To see at which biaxial strain in the (0001) plane Cd2FeBr5Cl (P3m1) attains a volume per atom of 27.00 Å³, within 0.03 Å³, we run a sequence of calculations with rVV10 in the unnamed plane-wave code. We should keep in mind that runs can only be made at the following settings: -2.25, -1.5, -0.75 and 0 %.

Starting at −1.5 %, we find 26.77 Å³.

The value so far is too low. Since stretching a crystal usually gives it more volume, the next setting should lie on the side this indicates, and so we take −0.75 %, which gives 26.99 Å³. That lies within the tolerance of the target, so the search ends here.